## Finding the biaxial strain in the (001) plane for a set density in MgNiH2 (P4/mmm)

At which biaxial strain in the (001) plane does the density of MgNiH2 (P4/mmm) come to 4.19 g/cm³, within 0.01 g/cm³? Calculations with PBEsol in VASP answer this. Runs are possible at 0, +1, +2 and +3 % only.

The first run, at 0 %, gives 4.23 g/cm³.

So far the result is too high, and stretching a crystal usually lowers its density. The next run therefore uses +1 % and yields 4.19 g/cm³.

With this result inside the tolerance, the search concludes after two runs.